Reaching a target ionisation energy in In6Se5S (single layer) by varying the strain along a shortest lattice vector under uniaxial stress

We want the strain along a shortest lattice vector under uniaxial stress at which In6Se5S (single layer) has an ionisation energy of 6.26 eV. A deviation of up to 0.01 eV is acceptable. The calculations use r2SCAN+D3(BJ) in the unnamed plane-wave code. Only the settings -2, -1, 0, +1 and +2 % are open to us.

We begin at 0 %. The result is 6.31 eV. Too high so far. We cannot yet tell which way to move. The second run, at -1 %, yields 6.33 eV.

Draw a straight line through the last two results. It meets the target near +2.5 %. We run the nearest setting, +2 %, and get 6.26 eV. The result is close enough to 6.26 eV. The search is complete after three runs.